Search among crystals of two elements for a target minimum direct gap

Using LDA (VWN) in FLEUR MaX-R8.1, calculate the minimum direct gap of 10 crystals of two elements one by one until one comes to 7.28 eV within 0.20 eV. Geometries: taken from a prior relaxation with PBE. The mean atomic mass of each candidate is already known:

| candidate | mean atomic mass (u) |
|---|---|
| BaO2 (I4/mmm) | 56.44 |
| GeO2 (P3_221) | 34.88 |
| SnO2 (Pbcn) | 50.24 |
| TeO3 (R-3c) | 43.90 |
| InF3 (R-3c) | 42.95 |
| ScN (P6_3/mmc) | 29.48 |
| AlF3 (R-3c) | 20.99 |
| AgP2 (P2_1/c) | 56.61 |
| GaF3 (R-3c) | 31.68 |
| CdTe (zinc blende) | 120.00 |

For crystals of two elements, a higher mean atomic mass has mostly gone with a smaller minimum direct gap in earlier results. This guides the choice here.

Run 1: BaO2, with a minimum direct gap of 2.13 eV. That is below the target. Moved to a lower mean atomic mass with AlF3, at 20.99 u. Result: 7.28 eV. This crystal meets the target of 7.28 eV. Search ended after two runs.